A search over the biaxial strain in the (0001) plane for a target density of HfTi3CN3 (R3m)

Calculations with GFN1-xTB in tblite are used to find a biaxial strain in the (0001) plane for HfTi3CN3 (R3m). At that setting, the density should equal 7.79 g/cm³ within 0.01 g/cm³. Calculations are available only at the following settings: -1, 0, +1 and +2 %.

The first run, at 0 %, gives 7.98 g/cm³. The current value is too high. We recall that stretching a crystal usually lowers its density. This points to +1 % as the next setting, and the calculation gives 7.88 g/cm³. The last two runs define a straight line. It meets the target at roughly +1.9 %. The closest setting available is +2 %, with a result of 7.78 g/cm³. This lies within the tolerance of the target, so the search ends.

The runs described so far are gathered in the table below, in their original order.

| strain (%) | density (g/cm³) |
|---|---|
| 0 | 7.98 |
| 1 | 7.88 |
| 2 | 7.78 |